# Which share of Al replaced by Ga brings AlAgTeSe (I2_12_12_1) to the wanted lattice parameter c?

Our target is a lattice parameter c of 6.040 Å for AlAgTeSe (I2_12_12_1), within 0.001 Å. We vary the share of Al replaced by Ga and calculate each setting with PBEsol in VASP 6.6.1. At present the workflow accepts just the settings 0, 25, 50, 75 and 100 %.

The first run, at 0 %, gives 6.044 Å. At the outermost setting the first run gives a value that is too high. The remaining candidates all lie on one side, and the next run, with 50 %, gives 6.036 Å. The last two runs define a straight line that meets the target at roughly 25 %. We take 25 %, the nearest available setting, and obtain 6.040 Å. The result matches 6.040 Å within the tolerance, and the search stops after three runs.